**Target band gap search across crystals of 5 elements**

Goal: find which of 15 crystals of 5 elements has a band gap of 6.66 eV, within 0.20 eV. We calculate the band gap one candidate at a time with HSE06 in the unnamed code. The structures come from an earlier relaxation with PBE, a different method from the one used here. We already have the mean atomic mass of each candidate, listed here:

| candidate | structure | mean atomic mass (u) |
|---|---|---|
| Mg2Zn2Cd2Se5S | P3m1 | 69.26 |
| NbCr2RuCN | Pm | 54.00 |
| BaSrHfTiO6 | Pmm2 | 54.73 |
| Zr4Pd3PtSi2Ge2 | Pm | 90.06 |
| Na12CuAgAu2O8 | Amm2 | 40.38 |
| ScAlGaBiO6 | R3 | 44.66 |
| SrZrHfPbO6 | I-4 | 66.05 |
| Ba4Zr2SnPbO12 | I4/mmm | 62.48 |
| NaSrLaTeO6 | F-43m | 47.31 |
| CsRbP2H4O8 | Pm | 25.77 |
| Ga6SbAs3PN | Cm | 67.49 |
| YCd4SbS2O2 | P4/mmm | 75.64 |
| AlGaIn2SeS5 | P1 | 56.56 |
| AlGa4Sb3AsP | P1 | 77.71 |
| Ba4ZrHfTi2O12 | Amm2 | 55.34 |

Among crystals of 5 elements, a higher mean atomic mass mostly goes with a smaller band gap, according to earlier results. The search uses this to pick candidates. The calculation for ScAlGaBiO6, our first pick, gives 4.17 eV. We need a higher value and turn to CsRbP2H4O8, with a lower mean atomic mass of 25.77 u. It returns 6.72 eV. The result meets the target of 6.66 eV, so this crystal is the answer.